Selecting from crystals of space group Cmcm by bulk modulus

The question here is which of 10 crystals of space group Cmcm has a bulk modulus of 40.9 GPa, within 4.0 GPa. The bulk modulus is calculated one candidate at a time with PBEsol in VASP. The following table lists the mean nearest-neighbour distance of each candidate, taken from earlier calculations.

| candidate | mean nearest-neighbour distance (Å) |
|---|---|
| SrSi | 2.845 |
| CsKCl2 | 3.117 |
| CaGa | 2.886 |
| TiSi2 | 2.486 |
| SnSbClO2 | 2.384 |
| YGa | 2.800 |
| BaSn | 3.271 |
| BaSi | 2.921 |
| CaSi | 2.742 |
| Si3C | 1.920 |

Among crystals of space group Cmcm, a larger mean nearest-neighbour distance has mostly gone together with a lower bulk modulus in earlier results. The search uses this as a guide.

1. Starting with SrSi, we obtain a bulk modulus of 47.2 GPa.
2. That is above the target, so we choose BaSi, whose mean nearest-neighbour distance of 2.921 Å is larger. It gives 36.2 GPa.
3. This is too low, so a crystal with a smaller mean nearest-neighbour distance is next: CaGa, whose mean nearest-neighbour distance is 2.886 Å. It gives 40.0 GPa.

Since this is within the tolerance of the target, no further crystals need to be examined.